At which biaxial strain in the (001) plane does the mean nearest-neighbour distance of SnO2 (rutile) reach 2.0387 Å, within 0.0030 Å? Calculations with r2SCAN in VASP 6.6.1 answer this question. Runs are restricted to -3, -2, -1 and 0 %, and no intermediate settings can be computed.

The search begins at 0 %, which gives 2.0592 Å.
It is known that stretching a crystal usually moves its atoms apart. As the current value is too high, the next setting is -1 %, and it gives 2.0395 Å.
That is close enough to 2.0387 Å, so the search stops after two runs.